## Screening crystals that contain aluminium for a given Young's modulus

We search 15 crystals that contain aluminium for a Young's modulus of 53 GPa, within 8 GPa, calculating one candidate at a time with MACE-MPA-0 in MACE. The candidates and their formation energies, as found in earlier calculations, are these:

```
candidate,structure,formation energy (eV/atom)
Sc5AlN6,P-3m1,-1.8127
HfAl2CdO6,P-3m1,-2.7613
Al2Ga2CoAu,R-3m,-0.3104
ZnAl2Ga2CdO8,C2/m,-2.1247
ScHfAlGa,Imma,-0.4235
LaScAlBiO6,R3,-2.8108
Al6Sb5As,P-62m,-0.0078
AlGaS3,R-3c,-0.6941
Al3GaIn3Sb7,R3m,-0.1293
Al4CuPt3,R3,-0.8716
Al6GaBiAs6,R3m,-0.3718
Al2CuRu,P4mm,-0.5001
Al2GaCo3,P4/mmm,-0.5014
Ti5AlRuC3,R3m,-0.7216
TiAlIr2,P4/mmm,-0.9082
```

The choice of candidate follows a pattern seen earlier for crystals that contain aluminium. Where the formation energy is higher, the Young's modulus is mostly lower.

First comes ZnAl2Ga2CdO8, whose Young's modulus is 198 GPa. To lower the result, we choose AlGaS3, whose formation energy of -0.6941 eV/atom is higher. The calculation gives 80 GPa. Based on a straight line through the last two values, the target lies at a formation energy of approximately -0.3668 eV/atom. The closest candidate not yet calculated is Al6GaBiAs6, at -0.3718 eV/atom, and its result is 78 GPa. This is too high, so a crystal with a higher formation energy is next: Al3GaIn3Sb7, with -0.1293 eV/atom. It gives 54 GPa. This crystal is therefore the one sought, and the search ends after four runs.